### Crystals of space group P3m1 that contain sulfur: selection by maximum atomic spin moment

Candidates are drawn from 11 crystals of space group P3m1 that contain sulfur, and for each in turn the maximum atomic spin moment is calculated with PBEsol in GPAW. The aim is a value of 3.6 μB, within 0.1 μB.

The table below lists the density of states near the Fermi level for each candidate, taken from earlier calculations.

```
candidate  DOS within 0.2 eV of the Fermi level (states/eV per atom)
VMnCS                                                           0.69
MnWSeS                                                          0.78
MnMoSeS                                                         0.74
MnCrTeS                                                         0.56
Mn2TeS                                                          0.70
Co2SO                                                           0.87
MnBiSeS                                                         0.73
MnCrSeS                                                         0.49
Cr2SeS                                                          0.60
ZrHfVS6                                                         0.63
MnHgSeS                                                         0.08
```

For crystals of space group P3m1 that contain sulfur, earlier calculations indicate that the maximum atomic spin moment is mostly smaller where the density of states near the Fermi level is higher. The selection of candidates follows this trend.

The first candidate is MnMoSeS, with a maximum atomic spin moment of 1.9 μB.

The value lies below the target, so MnCrSeS, whose density of states near the Fermi level of 0.49 states/eV per atom is lower, is calculated next, giving 3.6 μB.

With the target of 3.6 μB met within the tolerance, the search ends here, after two runs, with this crystal.